We search 10 crystals that contain boron for an effective electron mass of 1.246 mₑ, within 0.030 mₑ, calculating one candidate after another with PBE as implemented in VASP. The structures used here come from a prior relaxation with PBEsol.

From earlier calculations, we have the following values of band gap for the candidates.

```
candidate   structure  band gap (eV)
Al2GaBN4           Pm          3.699
Sc2InBN4         R-3m          1.237
ScBN2             R3m          2.538
GaBP2             R3m          0.396
Ga2B3P5          Imm2          0.377
Sr2MgB2Se6       C2/m          1.024
InBN2              Cm          0.886
GaBP2            P3m1          0.318
Sc3AlBN5           Cm          0.765
Y2GaBN4            Pm          1.779
```

Among crystals that contain boron, earlier results indicate that the band gap and the effective electron mass tend to rise together. This is used to guide the choice. The first candidate is Y2GaBN4, with an effective electron mass of 1.011 mₑ. That is too low, so we turn to a crystal with a larger band gap: ScBN2, whose band gap is 2.538 eV. It gives 1.254 mₑ. That makes it the crystal the search was after, and it ends after two runs.